To find which of 16 films that contain oxygen has an ionisation energy of 5.4 eV within 0.2 eV, we run r2SCAN calculations in the unnamed plane-wave code, one candidate at a time.

Each candidate's mean nearest-neighbour distance has been calculated before, and the values are gathered here.

| candidate | crystal structure | film | mean nearest-neighbour distance (Å) |
|---|---|---|---|
| KLaTiO4(100) | P4/nmm | 3.8 Å | 2.06 |
| Sr2GaSbO6(100) | I4/m | 11.0 Å | 2.03 |
| Li2MgZrO4(100) | I-4m2 | 10.5 Å | 2.06 |
| SrBiClO2(100) | Cmcm | 11.4 Å | 2.37 |
| ScZrTaO6(100) | P4_2nm | 4.8 Å | 1.92 |
| ScPO4(100) | I-4 | 14.3 Å | 1.59 |
| NbGaO4(001) | P2/c | 9.9 Å | 1.88 |
| MgGeO3(10-11) | R-3 | 8.2 Å | 1.85 |
| HfO2(110) | P2_1/c | 7.2 Å | 2.01 |
| CaSO4(100) | Cmcm | 10.5 Å | 1.62 |
| CdO(001) | P4_2/mnm | 3.6 Å | 2.05 |
| SrCa4O5(010) | C2/m | 6.8 Å | 2.25 |
| CoAs2O6(10-11) | P-31m | 9.1 Å | 1.82 |
| Ba2HfO4(001) | I4/mmm | 20.0 Å | 2.26 |
| BeO(101) | P4_2/mnm | 11.6 Å | 1.57 |
| WPbO4(001) | I4_1/a | 9.0 Å | 1.91 |

For films that contain oxygen, a larger mean nearest-neighbour distance has mostly gone along with a lower ionisation energy in earlier results. That trend guides which candidate to try.

We begin with CoAs2O6(10-11), whose ionisation energy comes out as 6.7 eV. The last result is too high, which points to a crystal with a larger mean nearest-neighbour distance. For KLaTiO4(100), with 2.06 Å, we get 5.5 eV. That settles it: this is the crystal the search set out to find.